Calculations with r2SCAN+D3(BJ) in VASP 6.6.1 are used to search 13 films that contain indium for an ionisation energy of 6.1 eV, within 0.1 eV. One candidate is calculated at a time. All crystal structures had been relaxed with PBEsol before the present calculations were made.

The following table summarises the band gap of the candidates, taken from earlier calculations.

| candidate | crystal structure | film | band gap (eV) |
|---|---|---|---|
| Al2InAsP2(100) | Imm2 | 8.0 Å | 1.61 |
| In3SbP2(100) | Imm2 | 8.6 Å | 1.39 |
| InAs(110) | zinc blende | 12.9 Å | 0.91 |
| Al2Ga2InP5(100) | I-4m2 | 5.9 Å | 0.41 |
| AlGa2InO6(100) | – | 12 Å, In at the surface | 2.97 |
| GaInS2(100) | Pmn2_1 | 7.5 Å | 1.70 |
| InSb(11-20) | wurtzite | 9.2 Å | 1.27 |
| GaInSb2(11-20) | P3m1 | 8.9 Å | 1.13 |
| InP(110) | – | 8 Å, P at the surface | 1.60 |
| InN(110) | zinc blende | 10.6 Å | 0.59 |
| InCuO2(11-20) | P6_3/mmc | 5.0 Å | 0.47 |
| In2BiP(110) | – | 8 Å, Bi at the surface | 0.34 |
| In3As2N(11-20) | P3m1 | 8.1 Å | 0.75 |

The selection relies on a trend seen in earlier results for films that contain indium: those with a larger band gap mostly have a higher ionisation energy.

A first calculation, for InP(110), gives 5.5 eV. Since the result falls short of the target, the next candidate should have a larger band gap. This is GaInS2(100) (1.70 eV), which gives 6.1 eV. This crystal meets the target of 6.1 eV within the tolerance and is the one sought.